Task: find which of 14 films with (11-20) faces has a surface energy of 0.27 J/m², within 0.06 J/m². Surface energy is calculated one candidate at a time with PBE in GPAW 26.7.0.

The mean nearest-neighbour distance of each candidate is known from earlier calculations and is listed below.

| candidate | crystal structure | film | mean nearest-neighbour distance (Å) |
|---|---|---|---|
| ZrSiC2(11-20) | R3m | 5.0 Å | 1.94 |
| SnPbSeS(11-20) | R3m | 4.3 Å | 2.69 |
| CdHgTeSe(11-20) | R3m | 4.6 Å | 2.66 |
| Si2GeSnC2(11-20) | P3m1 | 5.3 Å | 1.98 |
| Al(11-20) | hcp | 4.3 Å | 2.74 |
| SiGePbC(11-20) | R3m | 7.7 Å | 2.06 |
| Ge3C(11-20) | P6_3mc | 5.5 Å | 2.11 |
| GaCuAsBr(11-20) | R3m | 8.1 Å | 2.37 |
| Li2ZnSi3(11-20) | P3m1 | 8.1 Å | 2.48 |
| Ge2SnTeSe2(11-20) | P3m1 | 6.2 Å | 2.61 |
| LuF3(11-20) | P-3m1 | 5.8 Å | 2.16 |
| TiSiC2(11-20) | R3m | 9.6 Å | 1.90 |
| CaZn2As2(11-20) | P-3m1 | 4.2 Å | 2.57 |
| Ge2SnPb(11-20) | R3m | 6.7 Å | 2.75 |

Earlier results for films with (11-20) faces mostly pair a larger mean nearest-neighbour distance with a lower surface energy. The next candidate is chosen on that basis. Si2GeSnC2(11-20) is calculated first and gives 0.91 J/m². GaCuAsBr(11-20) follows, chosen for its larger mean nearest-neighbour distance of 2.37 Å. Result: 0.29 J/m². This is close enough to 0.27 J/m². The crystal sought has been found after two runs.